The task was to determine the pressure that brings the minimum direct gap of ScPdSb (half-Heusler) to 1.261 eV within 0.006 eV. I used GLLB-SC in GPAW for this. For the structures themselves, I relied on an earlier relaxation with PBEsol. As it stands, we can compute results at 0, 1.5, 3 and 6 GPa and at no other settings.

At 0 GPa, the first calculation gave 1.197 eV. 1.5 GPa was tried next, because the first run, made at the end of the range of settings, gave a value that was too low and left candidates on one side only. It gave 1.247 eV.

That moved in the right direction but fell short, so the next run was further on, at 3 GPa, giving 1.264 eV. With this result the target is met within the tolerance, after three runs.

All runs referred to so far appear in the table below, in the sequence in which they were performed.

<table>
<tr><th>pressure (GPa)</th><th>minimum direct gap (eV)</th></tr>
<tr><td>0</td><td>1.197</td></tr>
<tr><td>1.5</td><td>1.247</td></tr>
<tr><td>3</td><td>1.264</td></tr>
</table>